# Search among crystals of space group Amm2 for a set formation energy

This memo tracks a search over 10 crystals of space group Amm2. Target formation energy: -1.91 eV/atom, within 0.08 eV/atom. Runs use PBEsol in VASP, one crystal at a time.

Earlier runs already give the mean nearest-neighbour distance for all candidates. See the table.

| candidate | mean nearest-neighbour distance (Å) |
|---|---|
| La2SiGe | 2.84 |
| In2AgAuSn | 2.98 |
| KTiSn2O6 | 2.00 |
| ZrHfSi2O8 | 1.86 |
| YSc2Al3N6 | 2.05 |
| Ca8BiAs3O2 | 2.59 |
| TaWSi2Ge2 | 2.67 |
| NbGaPb2O6 | 2.04 |
| Ti4Ta4CN7 | 2.12 |
| Zn9Cd | 2.70 |

Guide for the choice: among crystals of space group Amm2, a larger mean nearest-neighbour distance has mostly come with a higher formation energy in earlier results.

Start: In2AgAuSn, with a formation energy of -0.02 eV/atom.

Too high, so we look for a smaller mean nearest-neighbour distance. Ti4Ta4CN7 has 2.12 Å. It gives -1.46 eV/atom.

Too high. Next is a crystal with a smaller mean nearest-neighbour distance: KTiSn2O6, at 2.00 Å. It gives -1.88 eV/atom.

The target was -1.91 eV/atom. This crystal meets it, so the search stops.